# Screening crystals of space group Immm for a target Debye temperature

The aim is to find which of 11 crystals of space group Immm has a Debye temperature of 368 K, within 10 K. The Debye temperature is calculated with r2SCAN in the unnamed code, one candidate at a time. The mean atomic mass of each candidate is already known:

| candidate | mean atomic mass (u) |
|---|---|
| VPt2 | 147 |
| AlIn2N3 | 50 |
| Ir3RuO8 | 67 |
| VNi2 | 56 |
| Sc3Al2N5 | 26 |
| Mg2SnS3 | 44 |
| VPd2 | 88 |
| Ni2Mo | 71 |
| Hf3TiO8 | 59 |
| Sc2Se3 | 65 |
| Al2Se3 | 58 |

The choice is guided by earlier results for crystals of space group Immm: where the mean atomic mass is higher, the Debye temperature is mostly lower.

We start with VNi2, which gives 502 K.

The result is too high. Next is VPd2, whose mean atomic mass is higher (88 u), giving 388 K.

The value is above the target. A candidate with a higher mean atomic mass, VPt2 at 147 u, gives 368 K.

The result is within tolerance, and the search ends with this crystal after three runs.